# Searching crystals of three elements for a chosen effective electron mass

Among 14 crystals of three elements, which one has an effective electron mass of 0.479 mₑ (within 0.020 mₑ)? We compute candidates singly with r2SCAN in VASP.

The table below lists the minimum direct gap for each candidate, taken from earlier calculations.

| candidate | minimum direct gap (eV) |
|---|---|
| Cd2TeSe (P-4m2) | 0.915 |
| Al4P3N (P-43m) | 1.003 |
| NaSrAs (half-Heusler) | 1.971 |
| Al2AsP (R3m) | 2.620 |
| Cd4HgSe5 (I-4m2) | 0.622 |
| Cd3HgTe4 (R3m) | 0.513 |
| LiTaO3 (P4/mbm) | 3.227 |
| CdPbSe2 (P3m1) | 1.904 |
| Cd4Te3S (Cm) | 0.819 |
| Li3BrO (Pm-3m) | 5.160 |
| ScB3N4 (P-43m) | 3.960 |
| Zn6Te5O (P31m) | 0.440 |
| Al4AsP3 (I-42m) | 1.870 |
| WPb3O6 (Fm-3m) | 0.770 |

We let earlier results guide the choice: for crystals of three elements, the effective electron mass is mostly larger where the minimum direct gap is larger.

1. We start with Al4P3N, which gives 0.276 mₑ.
2. The value lies below the target, so the next candidate has a larger minimum direct gap: LiTaO3 at 3.227 eV, giving 0.463 mₑ.

That matches the target 0.479 mₑ within the tolerance, and the search stops at this crystal after two runs.